For W3MoTe2Se6 (Pmm2), we look for the strain along [001] under uniaxial stress that gives a density of 9.09 g/cm³ within 0.01 g/cm³. The density is calculated with PBE+D3(BJ), using VASP. The available settings are -2, -1, 0, +1 and +2 %. Values between them cannot be run.

At −2 %, the first run gives 9.19 g/cm³. At this point the result is too high. It is known that stretching a crystal usually lowers its density. Applying this, the next setting is 0 %, and the run gives 9.07 g/cm³. The target lies between the results at −2 % and 0 %. So the next run is at −1 %, which lies between them. It gives 9.13 g/cm³. No available setting meets the tolerance. The settings −1 % and 0 % are neighbours, and the target of 9.09 g/cm³ falls between their results. Of these, 0 % comes closest, with 9.07 g/cm³. Linear interpolation between them places the target at about −0.3 %.